Calculations with LDA in VASP are used to find the pressure at which the lattice parameter c of ZnHg6S7 (I-4m2) comes to 40.5341 Å, allowing a deviation of 0.0200 Å. Calculations can be performed only at the following settings: 0, 0.5, 1 and 2 GPa.

The initial run is made at 1 GPa. It gives 40.4575 Å.

The value obtained so far is too low. Since pressure usually shortens the lattice parameters, the next run is made at 0.5 GPa, which gives 40.5363 Å.

It agrees with the target of 40.5341 Å within the tolerance, which concludes the search.

An interpolation between the runs places the exact value of 40.5341 Å at approximately 0.514 GPa.